Which of 12 crystals that contain platinum has a mean nearest-neighbour distance of 2.420 Å, within 0.007 Å? To find out, the mean nearest-neighbour distance is calculated for one candidate at a time with LDA in SIESTA.

Below, the candidates are listed together with their mean atomic mass, which is already known.

| candidate | structure | mean atomic mass (u) |
|---|---|---|
| NiPt2RuSi4 | Pm | 82.8 |
| PtRu | R-3m | 148.1 |
| Pt2Se3S | P2/m | 109.9 |
| ZrPtS4 | P2/m | 69.1 |
| Cu2Pt | I4/mmm | 107.4 |
| HfPtS4 | C2/m | 83.6 |
| TiPt7Si5Ge3 | Pm | 110.7 |
| Cu2Pt | Immm | 107.4 |
| PtWS4 | P2/m | 84.5 |
| Al3NiPtRh | P4mm | 72.9 |
| PdPt3Si4 | Pm | 100.5 |
| Pt3ReSe7S | P3m1 | 113.0 |

For crystals that contain platinum, earlier results suggest that the mean atomic mass and the mean nearest-neighbour distance tend to rise together: a higher mean atomic mass mostly comes with a larger mean nearest-neighbour distance. This guides the choice of candidates.

The first candidate is PtRu, and its mean nearest-neighbour distance comes out as 2.698 Å.

Being above the target, the result points toward a lower mean atomic mass, so we calculate NiPt2RuSi4 (82.8 u) and find 2.356 Å.

From the last two points, a straight line reaches the target at a mean atomic mass of about 95.0 u. We therefore calculate PdPt3Si4, whose mean atomic mass of 100.5 u is closest, and obtain 2.418 Å.

With that, the search is over, since this crystal matches the target within the tolerance after three runs.